At what pressure is the lattice parameter a of WO3 (P6/mmm) equal to 7.317 Å, within 0.004 Å? LDA calculations in the unnamed plane-wave code give the answer. Calculations can be done at 0, 1.5, 3 and 6 GPa and at no other setting.

First run: 0 GPa, result 7.347 Å. The current value is too high. It is known that pressure usually shortens the lattice parameters. This points to 1.5 GPa, and the run there gives 7.326 Å.

Right direction, too short a step. The next run goes on to 6 GPa and gives 7.267 Å. The results at 1.5 GPa and 6 GPa bracket the target. At 3 GPa, between the two, the result is 7.306 Å. Between 1.5 GPa and 3 GPa the result crosses 7.317 Å, yet neither setting lands within the tolerance. No setting in between is available. The nearest result is 7.326 Å, from 1.5 GPa. Interpolating linearly gives about 2.2 GPa.